**Crystals that contain tin: selecting by formation energy**

The task is to find, among 12 crystals that contain tin, one with a formation energy of -0.62 eV/atom, within 0.10 eV/atom. Candidates are calculated one by one with TM in VASP 6.6.1.

Below is the mean nearest-neighbour distance for each candidate, taken from earlier calculations.

| candidate | structure | mean nearest-neighbour distance (Å) |
|---|---|---|
| Hf2SiSnO8 | Immm | 1.908 |
| Fe2CoSn | F-43m | 2.558 |
| MnSn2 | P4/mmm | 2.760 |
| SnSb | rock salt | 3.026 |
| NiPd2Sn | P4/mmm | 2.753 |
| Mo3Sn | Pm-3n | 2.618 |
| PtSn | NiAs type | 2.728 |
| SiSnPb2O8 | Immm | 1.923 |
| Ag2HgSnSe2S2 | Cm | 2.499 |
| Ba2ScSnO6 | Fm-3m | 2.249 |
| Sn2Bi2O7 | Fd-3m | 2.142 |
| La4Sn3PbO4 | I4mm | 2.621 |

The choice rests on earlier results for crystals that contain tin. In these, the mean nearest-neighbour distance and the formation energy mostly rise together.

The first candidate is Ba2ScSnO6. Its formation energy comes out at -2.72 eV/atom. The value falls short. The choice moves to a larger mean nearest-neighbour distance: MnSn2, at 2.760 Å. It gives 0.05 eV/atom. A straight line through the last two results puts the target at a mean nearest-neighbour distance of about 2.636 Å. Of the candidates left, La4Sn3PbO4 comes nearest, at 2.621 Å. It gives -2.28 eV/atom. By a linear estimate the target lies at a mean nearest-neighbour distance near 2.720 Å. Among those left, PtSn is closest (2.728 Å). Its result: -0.60 eV/atom. PtSn reaches the target with -0.60 eV/atom.